I searched 12 films with (100) faces that contain silicon for one with a density of states near the Fermi level of 0.422 states/eV per atom, allowing 0.020 states/eV per atom either way. The density of states near the Fermi level of each candidate came from a separate PBE calculation in VASP.

The table below lists the mean nearest-neighbour distance for each candidate, as known from earlier calculations.

| candidate | crystal structure | film | mean nearest-neighbour distance (Å) |
|---|---|---|---|
| Al2WMoSi2(100) | – | 8 Å, Al at the surface | 2.6047 |
| CoRuSi2(100) | P2_1 | 13.8 Å | 2.3248 |
| SrSi(100) | Cmcm | 9.6 Å | 2.8434 |
| TiTaSi4(100) | Amm2 | 7.1 Å | 2.4773 |
| HfSiTe(100) | P4/nmm | 9.1 Å | 2.7122 |
| NdFeSi(100) | P4/nmm | 4.1 Å | 2.4403 |
| CoAuSi2(100) | Pmn2_1 | 5.3 Å | 2.2808 |
| TiTaSiGe(100) | Pmmn | 3.6 Å | 2.5844 |
| ScNi2Si2(100) | I4/mmm | 5.7 Å | 2.3565 |
| NiPdSi2(100) | Pmn2_1 | 8.5 Å | 2.3152 |
| CoNiSi4(100) | C2/m | 18.6 Å | 2.3038 |
| Co2NiSi6(100) | Immm | 5.7 Å | 2.3069 |

The choice is guided by earlier results for films with (100) faces that contain silicon: in those, a larger mean nearest-neighbour distance mostly came with a higher density of states near the Fermi level.

The search begins with CoRuSi2(100). Its density of states near the Fermi level is 0.500 states/eV per atom. Too high, so the next choice is a crystal whose mean nearest-neighbour distance is smaller. That is CoNiSi4(100), at 2.3038 Å, and it comes out at 0.208 states/eV per atom. Since the value falls short, the next candidate is NiPdSi2(100), whose mean nearest-neighbour distance of 2.3152 Å is larger. The result is 0.421 states/eV per atom. That is close enough to 0.422 states/eV per atom, so the search stops with this crystal.